From a set of 11 crystals of three elements, a crystal with a mean nearest-neighbour distance of 1.94 Å, allowing a deviation of 0.03 Å, is to be found. Each candidate is calculated individually in VASP 6.6.1 at the PBEsol level. Known values of the mean atomic mass for the candidates are collected in the table below.

```
candidate  structure  mean atomic mass (u)
Al3InAs4          Cc                    62
In3AuPd4       P-6m2                   121
InCu3O2         Cmce                    56
Ga2In3N5        C2/m                    55
LaRhAs        I4_1md                   106
LiInSe2     I4_1/amd                    70
InCuBr3       P2_1/c                    84
ScTaSn2       Pmn2_1                   116
Ce2TeS        P4/mmm                   110
CoAg2Sn        F-43m                    98
CrCoB2        Pmn2_1                    33
```

In earlier results for crystals of three elements, the mean nearest-neighbour distance is mostly larger when the mean atomic mass is higher. The selection of candidates is based on this.

As the first candidate, LiInSe2 is calculated, and its mean nearest-neighbour distance comes out as 2.69 Å.

The last result exceeds the target. A candidate with a lower mean atomic mass is therefore calculated: CrCoB2 (33 u), which yields 1.94 Å.

This is within the tolerance around the target of 1.94 Å, so this crystal is the one sought. The search is ended after two runs.